### Finding a suitable density among crystals of two elements

The aim is to find, among 9 crystals of two elements, a crystal with a density of 2.85 g/cm³, allowing 0.50 g/cm³. Calculations with PBEsol in VASP are done for one candidate after another. The following table gives the mean atomic mass, already available for all candidates.

```
candidate    structure  mean atomic mass (u)
TiAl5           P4/mmm                  30.5
ScIn            P4/mmm                  79.9
HfN          CsCl type                  96.2
Ir3Os       Cu3Au type                 191.7
ZrB        zinc blende                  51.0
BiSe         CsCl type                 144.0
Si4B             Im-3m                  24.6
MnO2            rutile                  29.0
LaHg         CsCl type                 169.8
```

Among crystals of two elements, a higher mean atomic mass has mostly gone together with a higher density in earlier results, and the search makes use of this. A first calculation on BiSe yields 9.83 g/cm³. Since the value is too high, we move to a crystal with a lower mean atomic mass, namely ScIn at 79.9 u. Its result is 6.15 g/cm³. Being above the target, this result leads us to ZrB, which has a lower mean atomic mass of 51.0 u. The calculation returns 4.70 g/cm³. As the value is too high, the next candidate should have a lower mean atomic mass. For TiAl5, with 30.5 u, the calculation gives 3.10 g/cm³. The search thus ends with this crystal, which matches the target of 2.85 g/cm³ within the tolerance. In total it took four runs.